# Setting the mean nearest-neighbour distance of SiS2 (I-42d) by varying the share of S replaced by Te

We ask at which share of S replaced by Te the mean nearest-neighbour distance of SiS2 (I-42d) reaches 2.35 Å, within 0.02 Å. We answer this with PBE calculations in VASP 6.6.1. Calculations are available only at 0, 25, 50, 75 and 100 %.

At 0 %, the first calculation yields 2.15 Å.

At the edge of the available range, the first setting gives a value below the target. The search is thus restricted to one side. Setting 50 % is tried next and yields 2.29 Å.

We draw a straight line through the last two results. It reaches the target at about 71 %. At 75 %, the nearest option, we obtain 2.36 Å.

With this result inside the tolerance, the search stops.